To identify a crystal with a band gap of 1.2 eV (tolerance 0.1 eV) among 9 crystals that contain indium, candidates were calculated sequentially with rSCAN in GPAW. All calculations used geometries relaxed beforehand with PBEsol. The following table lists the candidates with their mean atomic masses, which are known beforehand.

```
candidate           mean atomic mass (u)
ScGa2InO6 (Cm)                        40
ScIn3 (Cu3Au type)                    97
GaInCu2Se4 (I-4)                      78
Ga2InAs3 (C222)                       80
Al3GaInBP6 (Cm)                       39
GaInTe2 (Pmn2_1)                     110
Ga2InAs3 (I-4m2)                      80
InAlN2 (R3m)                          42
GaInSbAs (P3m1)                       95
```

The selection uses a trend from earlier results for crystals that contain indium: where the mean atomic mass is higher, the band gap is mostly smaller. First run: GaInTe2, with a band gap of 0.0 eV. Since the value is below the target, GaInCu2Se4 is chosen next for its lower mean atomic mass of 78 u. It yields 0.3 eV. Below target. Next is InAlN2, with a lower mean atomic mass (42 u). Result: 1.2 eV. With this result the target of 1.2 eV is met. This is the crystal sought.